With LDA in Quantum ESPRESSO 7.5, 14 crystals that contain hafnium are calculated one at a time until a formation energy within 0.10 eV/atom of -0.81 eV/atom is found.

Values of volume per atom from earlier calculations are given for all candidates in the table below.

| candidate | structure | volume per atom (Å³) |
|---|---|---|
| Hf3Ge3N8 | C2 | 12.1 |
| Zr2HfTiO8 | Immm | 11.7 |
| ZrHf2C3 | P-3m1 | 12.2 |
| HfCo2Si2 | I4/mmm | 12.6 |
| Sr2HfTiO6 | Amm2 | 12.6 |
| HfSnO4 | Cmmm | 12.1 |
| Hf4ZnPt | C2/m | 18.3 |
| Zr5Hf3N8 | P3m1 | 11.4 |
| ZrHfSi2O8 | I-4m2 | 10.6 |
| Zr3HfC2N2 | Cm | 11.9 |
| ZrHfSiB | P4/mmm | 16.1 |
| Sr2ZrHfS4O2 | C2/m | 19.2 |
| HfO2 | fluorite | 10.4 |
| HfTiN2 | P-6m2 | 10.1 |

Among crystals that contain hafnium, earlier calculations indicate that a larger volume per atom usually goes with a higher formation energy, and the search is guided accordingly.

1. The calculation of Zr3HfC2N2, as first candidate, yields -1.62 eV/atom.
2. Too low. Moving to a larger volume per atom, the search takes HfCo2Si2, whose volume per atom is 12.6 Å³, and obtains -0.86 eV/atom.

This crystal meets the target of -0.81 eV/atom, which concludes the search after two runs.